Which pressure gives the target band gap for In5Cl9 (R-3c)

The target was a band gap of 3.62 eV for In5Cl9 (R-3c), with a tolerance of 0.04 eV, and the setting to find was the pressure. All runs used HSE06@PBE in GPAW. Before these runs, the structures had already been relaxed with PBEsol. Only the settings 0, 1.5, 3 and 6 GPa were available for runs, so I could not check anything in between.

My first run was at 3 GPa. It gave 3.25 eV.

The value was below the target, but a single run gave no direction, so I tried 0 GPa as well. That gave 3.63 eV. Since that was close enough to 3.62 eV, no further runs were needed.